At what pressure does the band gap of Si3N4 (P6_3/m) reach 5.85 eV within 0.01 eV? Runs with HSE06@PBE in GPAW settle this. Before these calculations, the geometries were relaxed with PBEsol. Calculations are available only at 0, 2.5, 5 and 7.5 GPa, so the answer must be chosen from these settings.

In the first run, at 7.5 GPa, the value obtained is 5.88 eV.

The value from the first run, made at a limiting setting, exceeds the target. The search therefore continues on the only side left, where 5 GPa gives 5.85 eV. This meets the target of 5.85 eV within the tolerance, and no further runs are needed.